You want to know which of 10 films that contain vanadium comes to a work function of 4.674 eV, give or take 0.040 eV. I work through them one at a time with r2SCAN in VASP. Here is the mean nearest-neighbour distance for each candidate, as known from earlier calculations.

```
candidate	crystal structure	film	mean nearest-neighbour distance (Å)
VWSi4(010)	Cmmm	7.8 Å	2.491
NbVCO(11-20)	R3m	6.1 Å	1.981
HfVB4(10-11)	–	8 Å, Hf at the surface	1.886
V2AsC(11-20)	P6_3/mmc	6.1 Å	2.112
VC(001)	rock salt	22.6 Å	2.037
TiVCN(110)	P4/mmm	6.2 Å	2.031
V2SiC(11-20)	R-3m	7.2 Å	2.106
VWGe4(110)	C2/m	12.2 Å	2.621
TaVRu2(110)	P4/mmm	10.3 Å	2.569
ZrV2N3(10-10)	P-3m1	10.5 Å	2.002
```

I let earlier results for films that contain vanadium guide the choice. In those, the work function is mostly larger where the mean nearest-neighbour distance is larger.

I start with V2SiC(11-20), which gives 3.942 eV. That is too low, so I take a crystal with a larger mean nearest-neighbour distance next: VWSi4(010), whose mean nearest-neighbour distance is 2.491 Å. It gives 4.405 eV. Too low, so I move to a larger mean nearest-neighbour distance. VWGe4(110) has 2.621 Å and comes out at 4.931 eV. A straight line through the last two results puts the target at a mean nearest-neighbour distance of about 2.557 Å. Of the crystals left, TaVRu2(110) comes nearest (2.569 Å), and it gives 4.699 eV. This lies within the tolerance, so the search ends with this crystal after four runs.